Among 14 crystals of 5 elements, the search is for a crystal with a formation energy of −0.622 eV/atom, allowing 0.100 eV/atom. Each candidate's formation energy is computed in turn with PBEsol in VASP 6.6.1.

Earlier calculations provide the mean nearest-neighbour distance of each candidate, as listed below.

```json
[
  {"candidate": "AlGaIn2BSb5", "structure": "C2", "mean nearest-neighbour distance (Å)": 2.52},
  {"candidate": "FeCoSb2PS", "structure": "Pm", "mean nearest-neighbour distance (Å)": 2.32},
  {"candidate": "ZrCdAu6Se4S2", "structure": "P1", "mean nearest-neighbour distance (Å)": 2.46},
  {"candidate": "Ga4B2SbAsP4", "structure": "C222", "mean nearest-neighbour distance (Å)": 2.24},
  {"candidate": "Mg2Zn2SiGeO8", "structure": "Cm", "mean nearest-neighbour distance (Å)": 1.78},
  {"candidate": "KLaTiBiO6", "structure": "F-43m", "mean nearest-neighbour distance (Å)": 2.15},
  {"candidate": "Mg3Zn3Hg4Te6S4", "structure": "Pm", "mean nearest-neighbour distance (Å)": 2.58},
  {"candidate": "La2Y2ScAl3O12", "structure": "P-4", "mean nearest-neighbour distance (Å)": 1.99},
  {"candidate": "Pt2Sn2Te2Se3S3", "structure": "Pm", "mean nearest-neighbour distance (Å)": 2.51},
  {"candidate": "NaSr6LiIr2O12", "structure": "R32", "mean nearest-neighbour distance (Å)": 2.15},
  {"candidate": "RbSrCO3F", "structure": "P-6m2", "mean nearest-neighbour distance (Å)": 1.85},
  {"candidate": "Al2Ga2In4Sb3As5", "structure": "Amm2", "mean nearest-neighbour distance (Å)": 2.56},
  {"candidate": "CsRb2KZr2F12", "structure": "P3m1", "mean nearest-neighbour distance (Å)": 2.21},
  {"candidate": "Zn8Cd2TeSeS8", "structure": "Pm", "mean nearest-neighbour distance (Å)": 2.36}
]
```

In crystals of 5 elements, as earlier calculations show, a larger mean nearest-neighbour distance mostly coincides with a higher formation energy. The search takes this tendency as its guide.

The first calculation, for Al2Ga2In4Sb3As5, yields −0.179 eV/atom. Since the value is too high, the next candidate should have a smaller mean nearest-neighbour distance. ZrCdAu6Se4S2, with 2.46 Å, gives −0.252 eV/atom. Linear estimation gives a mean nearest-neighbour distance of about 1.95 Å for the target. Among the candidates left, La2Y2ScAl3O12 lies nearest at 1.99 Å, and its result is −3.450 eV/atom. The target should lie near a mean nearest-neighbour distance of 2.41 Å, by a straight line through the last two results. Zn8Cd2TeSeS8 has 2.36 Å, the nearest value left. The calculation gives −0.678 eV/atom. The search is complete: Zn8Cd2TeSeS8 gives −0.678 eV/atom, close enough to −0.622 eV/atom. In total, four runs were needed.